For FeReAs (P-62m), the task is to locate the pressure that gives a change in volume per atom of -3.6 %, with a tolerance of 0.1 %. The runs are done with PBE in the unnamed code. Runs exist for 2.5, 5, 7.5 and 10 GPa and for no other settings, so the question has to be answered on this grid.

At 2.5 GPa, the starting point, the result is -1.0 %. Since the first run, made at the end of the range, gave a value that was too high, every setting that could lower it lies on the same side. We take 5 GPa next and find -1.9 %.

From a straight line through the two latest points, the target should lie near 9.7 GPa. The closest setting available, 10 GPa, yields -3.6 %. This result is close enough to the target of -3.6 %, and the search stops after three runs.